The aim here is to find the strain along [001] under uniaxial stress at which Fe2GeSeS2 (Pc) attains a volume per atom of 13.94 Å³, to within 0.01 Å³. The volume per atom is computed with PET-OMAD-S in UPET. No settings other than -2.4, -1.6, -0.8 and 0 % were considered in the runs.

Starting at -0.8 %, the result is 14.01 Å³. The current value is too high, and the physics offers a clear guide here: stretching a crystal usually gives it more volume. Following this, the search turns to -1.6 %, where the value is 13.94 Å³. The value falls within the tolerance, and the search stops here, having used two runs.